**A target maximum zone-centre phonon frequency without LO shift among crystals of space group I4_1/a**

The aim is a maximum zone-centre phonon frequency without LO shift of 553 cm⁻¹, within 30 cm⁻¹, among 9 crystals of space group I4_1/a. Each candidate gets its own MACE-MPA-0 calculation in MACE 0.3.16.

Bulk moduli for each candidate, from earlier calculations:

| candidate | bulk modulus (GPa) |
|---|---|
| Au2PbO4 | 66 |
| ZrCo2H4 | 167 |
| NbAlO4 | 178 |
| SrWS4 | 40 |
| ScAsO4 | 154 |
| ZrNb2H4 | 179 |
| In4Au | 40 |
| K2Si2O5 | 67 |
| CeAsO4 | 119 |

Previous data on crystals of space group I4_1/a link a higher bulk modulus to a higher maximum zone-centre phonon frequency without LO shift in most cases, and that steers which candidate comes next.

The search starts with ScAsO4, whose maximum zone-centre phonon frequency without LO shift comes out at 755 cm⁻¹. Above target, so the next pick is K2Si2O5, whose bulk modulus, 67 GPa, is lower. Result: 1095 cm⁻¹. Moving on, since the result for K2Si2O5 went away from the target and does not fit the tendency. The bulk modulus does not settle everything. With the value too high, SrWS4 comes next for its lower bulk modulus of 40 GPa, and it gives 449 cm⁻¹. With the value too low, Au2PbO4 comes next for its higher bulk modulus of 66 GPa, and it gives 567 cm⁻¹. This is the crystal we were looking for, so the search stops here.